Among 10 crystals that contain selenium, which one has a minimum direct gap of 1.40 eV, within 0.06 eV? HSE06 calculations in the unnamed code are run for one candidate at a time. The crystal structures come from an earlier relaxation with PBE. Candidates and their known mean atomic mass:

```
candidate   structure  mean atomic mass (u)
LiIn2CuSe4        I-4                  77.0
Zn2SeS           P3m1                  60.4
Zr2HfTiSe8      P-4m2                  86.7
Na3SbSe4        I-43m                  63.3
NbAu3Se4        P-43m                 125.0
HfPtSe2S2        Imm2                  99.3
YbSe        rock salt                 126.0
ZnHgTeSe          R3m                 118.1
CdSeO4           Cmcm                  42.6
Cd2TeSe          P3m1                 107.8
```

For crystals that contain selenium, earlier results indicate that the minimum direct gap is mostly smaller where the mean atomic mass is higher. The search uses this to decide which candidate to try.

The first candidate is HfPtSe2S2. Its minimum direct gap is 1.33 eV. This is too low. The next candidate is Zr2HfTiSe8, whose mean atomic mass is lower, at 86.7 u. It gives 0.91 eV. The result for Zr2HfTiSe8 moved away from the target, against the rule of thumb. So the mean atomic mass is not all that counts. The search goes on. Since the value falls short of the target, LiIn2CuSe4 comes next, with a lower mean atomic mass of 77.0 u. It gives 1.40 eV. This is the crystal searched for. The search ends.